**Searching among crystals that contain silicon for a crystal with a given band gap**

Problem: which of 11 crystals that contain silicon has a band gap of 7.133 eV, within 0.200 eV? I calculate the band gap with r2SCANh in VASP 6.6.1, one candidate at a time. I took the crystal structures from earlier relaxations with PBE.

For every candidate the mean atomic mass is known beforehand:

| candidate | mean atomic mass (u) |
|---|---|
| Hf3Si3N8 (P-6) | 52 |
| Si3GeO8 (P3) | 24 |
| Si7Sn (I-42m) | 39 |
| TiSiC2 (P3m1) | 25 |
| Si2Ge2Sn (R3m) | 64 |
| TiSiO4 (P6_3mc) | 23 |
| TiSiO4 (P2) | 23 |
| SnSiO4 (P-42_1m) | 35 |
| SiO2 (P4_12_12) | 20 |
| W2MoSi6 (C222) | 70 |
| HfSiO4 (Cmmm) | 45 |

In earlier results for crystals that contain silicon, the band gap is mostly smaller when the mean atomic mass is higher. This tells me which candidate to try.

First I calculate TiSiC2: 1.892 eV. The value is too low, so the next candidate is SiO2, with a lower mean atomic mass of 20 u. It yields 7.038 eV. This crystal is the answer, and I need no further candidates.